### Looking through crystals of space group I-4m2 that contain tellurium for a given minimum direct gap

The aim is to find, among 13 crystals of space group I-4m2 that contain tellurium, a crystal whose minimum direct gap is 1.96 eV within 0.07 eV. We calculate one candidate after another, using HSE06 in VASP 6.6.1. We took the crystal structures as relaxed beforehand with PBE.

For every candidate we already know the mean atomic mass, given in the following table.

| candidate | mean atomic mass (u) |
|---|---|
| Cd5Te3Se2 | 110 |
| ZnHg2Te2Se | 133 |
| Zn3Te2S | 81 |
| Zn5TeSe2S2 | 68 |
| MgCd2Te3 | 105 |
| Sc2GeTe4 | 96 |
| BeHg2Te2Se | 124 |
| Mg5Te2S3 | 47 |
| Zn4CdTe5 | 101 |
| ZnCd2Te3 | 112 |
| Cd2HgTe3 | 135 |
| Cd5TeSe4 | 101 |
| CdHg2Te2Se | 141 |

Among crystals of space group I-4m2 that contain tellurium, a higher mean atomic mass has mostly gone together with a smaller minimum direct gap in earlier results. This helps us decide which candidate to try.

The first candidate is ZnCd2Te3, and its minimum direct gap comes out as 1.53 eV. Since this falls short, the next candidate should have a lower mean atomic mass. We take Sc2GeTe4, with 96 u, and get 0.85 eV. With Sc2GeTe4, the result went away from the target, contrary to the rule of thumb. Clearly the mean atomic mass is not the whole story, but we continue. To bring the result up, we choose Zn5TeSe2S2, whose mean atomic mass is lower at 68 u. The calculation gives 2.05 eV. The straight line through the last two results meets the target at a mean atomic mass of about 70 u, so Zn3Te2S, with 81 u, comes next. It gives 1.94 eV. This is the crystal we were looking for, and the search ends here.